A band gap of 4.511 eV, within 0.008 eV, was sought for HfO2 (P4_2/nmc) by varying the biaxial strain in the (001) plane. All runs were performed with PBEsol in FLEUR. Before the present calculations, all structures had been relaxed using LDA. Runs are restricted to the settings 0, +0.75, +1.5 and +2.25 %.

Initially, a value of 4.526 eV was obtained at 0 %.

With the first run placed at the end of the range and its value found to be too high, the settings on one side were excluded. The calculation at +0.75 % followed and gave 4.507 eV.

The target of 4.511 eV was thus met within the tolerance, and no further runs were made.

Interpolation between the runs places exactly 4.511 eV at about +0.592 %.